A crystal with a chosen minimum direct gap among crystals that contain gallium

The task in this entry is to find, among 9 crystals that contain gallium, one whose minimum direct gap is 1.03 eV within 0.03 eV. Each candidate is calculated separately with HSE06+D3(BJ) in VASP 6.6.1. The structures used here had been relaxed beforehand with r2SCAN, not with the method of the calculations themselves. The mean atomic mass of each candidate is already known and is listed below.

| candidate | structure | mean atomic mass (u) |
|---|---|---|
| GaIn2Sb2As | Imm2 | 102.97 |
| Ga2In4As3P3 | Cm | 76.37 |
| GaInSb2 | P-4m2 | 107.02 |
| Ga3In2As5 | Imm2 | 81.34 |
| Ga3PN2 | R3 | 44.69 |
| GaIn2SbAs2 | Imm2 | 95.16 |
| Al2GaSbAs2 | P3m1 | 65.88 |
| Ga3In2P5 | R3m | 59.37 |
| GaIn5As6 | P3m1 | 91.11 |

I choose candidates with the help of earlier results for crystals that contain gallium: in these, the mean atomic mass and the minimum direct gap mostly move in opposite directions, so a higher mean atomic mass points to a smaller minimum direct gap.

A first calculation, for Ga3In2As5, gives a minimum direct gap of 0.84 eV.

The value falls short of the target. Next comes Ga2In4As3P3, with a lower mean atomic mass of 76.37 u, and it gives 1.03 eV.

This is the crystal I was looking for.